A screen of films with (100) faces by ionisation energy

Here the question is which of 12 films with (100) faces gives an ionisation energy of 5.938 eV. A deviation of 0.080 eV is allowed. The ionisation energy is calculated candidate by candidate, using HISS in the unnamed code. The crystal structures were relaxed beforehand with HSE06. For each candidate, the band gap has already been calculated. The values are collected below.

| candidate | crystal structure | film | band gap (eV) |
|---|---|---|---|
| Cd2SiSnP4(100) | I-4 | 14.4 Å | 1.80 |
| Pb7Se2S5(100) | C2/m | 8.2 Å | 1.88 |
| CdSn4Se5(100) | I4/m | 9.3 Å | 1.17 |
| Ba2HfSe4(100) | I4/mmm | 12.8 Å | 1.69 |
| Sr2TiO4(100) | I4/mmm | 5.8 Å | 3.89 |
| CdHg2Se2S(100) | Cmc2_1 | 19.2 Å | 1.51 |
| Sr2MgSb2(100) | Cmc2_1 | 9.5 Å | 1.20 |
| Zn2GaNO2(100) | Cmc2_1 | 4.8 Å | 3.75 |
| Zn3Hg2Se5(100) | Imm2 | 8.2 Å | 2.39 |
| Ag3AsS4(100) | Pmn2_1 | 11.6 Å | 2.80 |
| Mg2ZnCdSe4(100) | I-42m | 14.8 Å | 1.82 |
| Sn2Te5(100) | C2/m | 11.7 Å | 1.53 |

For films with (100) faces, earlier results link two properties. When the band gap is larger, the ionisation energy is mostly higher. The search follows this trend. The first calculation is for Ag3AsS4(100). It gives an ionisation energy of 6.740 eV. That is too high. So the next crystal should have a smaller band gap. The choice is Pb7Se2S5(100), with a band gap of 1.88 eV. It gives 5.304 eV. Use a straight line through the two latest results. It suggests a band gap of about 2.29 eV. The nearest candidate left is Zn3Hg2Se5(100), at 2.39 eV. It gives 6.429 eV. The search ends here without a match. The results so far and the guiding rule place the wanted band gap between 1.88 eV and 2.39 eV. No untried candidate falls in that range. The closest result came from Zn3Hg2Se5(100), with 6.429 eV.